Strain along [0001] under uniaxial stress needed for the target density of CaCuP (P6_3/mmc)

The task is to find the strain along [0001] under uniaxial stress giving CaCuP (P6_3/mmc) a density of 4.049 g/cm³, to within 0.008 g/cm³. Runs are done with r2SCAN in the unnamed plane-wave code. Only the settings -3, -1.5, 0, +1.5 and +3 % are available for runs.

At -3 %, the first run gives 4.150 g/cm³. So far the result is too high, and stretching a crystal usually lowers its density. The search therefore moves to 0 %, giving 4.066 g/cm³. Right direction, too short a step. We continue to +1.5 % and get 4.024 g/cm³. No setting meets the target. 0 % and +1.5 % are neighbours and bracket 4.049 g/cm³, yet both miss the tolerance. Closest: 0 %, at 4.066 g/cm³. Linear interpolation places the target near +0.6 %.